**Biaxial strain in the (010) plane required for a given strain normal to the plane of ZrCo5RuGe6 (Cmm2)**

The aim is to find the biaxial strain in the (010) plane at which ZrCo5RuGe6 (Cmm2) has a strain normal to the plane of -2.24 %, within 0.20 %. The strain normal to the plane is calculated with PBEsol in GPAW. For this search, runs are limited to -3, -1.5, +1.5 and +3 %.

At +1.5 %, the first calculation yields -1.11 %. +3 % is chosen next because the value so far is too high and a crystal that is stretched in a plane usually gets thinner across it. It gives -2.25 %.

The result matches -2.24 % within the tolerance. The search ends here. Between the runs, the interpolated setting for exactly -2.24 % is about +2.99 %.